Finding the biaxial strain in the (001) plane that gives Ta6O13 (C2/m) a target mean nearest-neighbour distance

At which biaxial strain in the (001) plane does the mean nearest-neighbour distance of Ta6O13 (C2/m) reach 1.9447 Å, within 0.0010 Å? I answer this with SevenNet-0 calculations in SevenNet. Runs were possible only at 0, +0.8, +1.6 and +2.4 %, so the answer is limited to these settings.

The first run, at 0 %, gives 1.9410 Å.

So far the result is too low, and stretching a crystal usually moves its atoms apart. I therefore tried +1.6 % next and got 1.9601 Å.

The runs at 0 % and +1.6 % lie on either side of the target, so I go to +0.8 % between them and obtain 1.9483 Å.

The closest result I obtained is 1.9483 Å, for +0.8 %. It is not within the tolerance of the target. The neighbouring settings 0 % and +0.8 % bracket 1.9447 Å, and a straight line between their results crosses it at about +0.41 %.